## Determination of the biaxial strain in the (001) plane at which BaS (rock salt) attains a target mean nearest-neighbour distance

It was to be determined at which biaxial strain in the (001) plane the mean nearest-neighbour distance of BaS (rock salt) comes to 3.1687 Å within 0.0010 Å. Calculations were performed with VASP at the PBEsol level. No runs can be carried out except at 0, +0.5, +1 and +1.5 %.

The search was started at +1.5 %. The result was 3.1661 Å.

A value below the target was obtained in the first run, which used a setting at one end of the range. The search is therefore continued on the one remaining side, with +1 %. The result is 3.1710 Å. The target of 3.1687 Å is bracketed by the results for +1 % and +1.5 %, two neighbouring settings, yet it is not met within the tolerance by either. Of the two, +1 % comes closest, with 3.1710 Å. If a straight line is drawn between the results, the target is reached at about +1.23 %.